A target elastic constant C11 among crystals that contain nitrogen

Which of these 14 crystals that contain nitrogen reaches an elastic constant C11 of 329 GPa? A miss of up to 10 GPa is allowed. We compute the elastic constant C11 of one candidate after another, using PBEsol in VASP. We start from known values. Earlier calculations give the volume per atom listed here for each candidate.

| candidate | structure | volume per atom (Å³) |
|---|---|---|
| B3P2N | P3m1 | 9.7 |
| AlGa2P2N | P3m1 | 17.2 |
| GaN | wurtzite | 11.4 |
| AlGaB2N4 | P3m1 | 8.4 |
| Y3GaN4 | P-43m | 16.1 |
| In4AsN3 | P-43m | 18.2 |
| ZrTaN2 | P-6m2 | 11.0 |
| InB2PN2 | I-4m2 | 10.7 |
| ScAlN2 | R3m | 12.4 |
| ScAlN2 | P4/mmm | 9.9 |
| GdY2N3 | P-3m1 | 14.5 |
| Ga3InN4 | P-4m2 | 12.3 |
| Ti3InN4 | Pm-3m | 10.2 |
| Sr3BiN | Pm-3m | 27.8 |

Earlier work on crystals that contain nitrogen helps here. In those crystals, the elastic constant C11 mostly falls as the volume per atom rises. So we pick candidates accordingly.

We begin with ZrTaN2. It gives 564 GPa.

That is too high. So we pick a crystal with a larger volume per atom: In4AsN3, whose volume per atom is 18.2 Å³. It gives 135 GPa.

A straight line through the last two results puts the target at a volume per atom of about 14.9 Å³. Of the candidates left, GdY2N3 comes nearest, at 14.5 Å³, and it gave 330 GPa.

This is the crystal we were looking for.